### Minimum optical phonon frequency of SiC (zinc blende) as a function of strain along [001] under uniaxial stress

Using LDA in CP2K, runs at several settings of the strain along [001] under uniaxial stress are made until the minimum optical phonon frequency of SiC (zinc blende) lies within 1 cm⁻¹ of 789 cm⁻¹. Calculations are available only at -2.4, -1.2, +1.2 and +2.4 %.

A first calculation at −1.2 % gives 806 cm⁻¹.

This exceeds the target. A second run at +1.2 % is needed to find the direction, and it gives 797 cm⁻¹.

The last two runs, joined by a straight line, point to about +3.3 %. At +2.4 %, the nearest available setting, the result is 790 cm⁻¹.

This meets the target of 789 cm⁻¹ within the tolerance, and no further runs are needed.